I want the biaxial strain in the (0001) plane at which the minimum optical phonon frequency of Mg2PCl (R3m) reaches 38 cm⁻¹, within 1 cm⁻¹. I calculate it with MACE-MPA-0 in MACE 0.3.16. I have no settings other than -2.4, -1.2, 0, +1.2 and +2.4 % to work with.

The first run, at 0 %, gives 54 cm⁻¹.

Too high. One run does not show which way to go, so I try +2.4 %. It gives 65 cm⁻¹.

From a straight line through the last two runs: about −3.5 %. Next run at −2.4 %, the closest I can use. Result: 38 cm⁻¹.

That meets the target of 38 cm⁻¹, and I end the search.